Finding the biaxial strain in the (001) plane that gives Ca2H2BrCl (P4mm) a chosen static permittivity

At what biaxial strain in the (001) plane does the static permittivity of Ca2H2BrCl (P4mm) reach 9.20, within 0.10? We answer this with calculations using PBE+D3(BJ) in Quantum ESPRESSO. Only the following settings are available for runs: -3, -2, -1 and 0 %.

At 0 %, the starting point, the result is 9.39. The result at the extreme setting exceeds the target, which leaves settings on a single side. Of these, −2 % is the next to run, and it returns 8.34.

The target lies between the results at −2 % and 0 %, so we try −1 %, which lies between them. It gives 8.85. No setting meets the target of 9.20. Its value lies between the results for the neighbouring settings −1 % and 0 %, but both miss the tolerance. The nearer one is 0 %, which gives 9.39. Interpolating linearly between them, the target would be reached at about −0.4 %.